Choosing the biaxial strain in the (10-10) plane at which GaSb (wurtzite) attains a required density

We want the biaxial strain in the (10-10) plane at which GaSb (wurtzite) has a density of 5.44 g/cm³, within 0.02 g/cm³. To find it, runs are made with PET-OMat-S in UPET. A run may be requested at -2, -1, 0, +1 and +2 %, but not at any other setting.

Starting at +1 %, we obtain 5.22 g/cm³. So far the result is too low. Given that stretching a crystal usually lowers its density, the setting on the side indicated is 0 %, and it yields 5.29 g/cm³. From the last two runs, a linear estimate places the target near -2.1 %. The run at -2 %, the nearest available, yields 5.44 g/cm³. This is within the tolerance of the target, and the search is complete.